Which of 12 crystals of four elements reaches a band gap of 0.94 eV, within 0.10 eV? We compute candidates one by one using PBEsol in Quantum ESPRESSO. The mean atomic mass is already known for every candidate:

| candidate | mean atomic mass (u) |
|---|---|
| Na3LiNb4O12 (R3) | 31.98 |
| Nb2MoCN2 (P-6m2) | 53.63 |
| MgZnCdO3 (Imm2) | 41.68 |
| CsPbBrCl2 (P4/mmm) | 98.18 |
| YGaIn2N4 (I-4) | 55.54 |
| Hf2TiTaO8 (P2) | 59.48 |
| AlInSbP (P3m1) | 73.63 |
| GaCu2BS4 (I-4) | 41.98 |
| ScZn2S3F (P-6m2) | 41.56 |
| Zr2HfTiN2 (Amm2) | 72.80 |
| TiTaNbRu3 (P4mm) | 104.16 |
| Sr2ZrHfO6 (Pmna) | 54.09 |

Among crystals of four elements, a higher mean atomic mass mostly goes with a smaller band gap, according to earlier results. The search uses this to pick candidates.

We begin the search at GaCu2BS4, which yields 1.80 eV.

Above target, so a higher mean atomic mass is next: YGaIn2N4 (55.54 u) gives 1.00 eV.

We stop at YGaIn2N4, whose value of 1.00 eV meets the target. The search takes two runs.